CdGeAs2 (I-42d): setting the density by biaxial strain in the (001) plane

The question is which biaxial strain in the (001) plane brings the density of CdGeAs2 (I-42d) to 5.501 g/cm³, within 0.005 g/cm³. Calculations with PBEsol in GPAW 26.7.0 answer it. The set of possible settings is limited to -0.75, 0, +0.75 and +1.5 %.

The search starts at 0 %. The result is 5.564 g/cm³. So far the result is too high. Since stretching a crystal usually lowers its density, the next setting is +1.5 %. It gave 5.503 g/cm³. The value falls inside the tolerance. The search took two runs in all.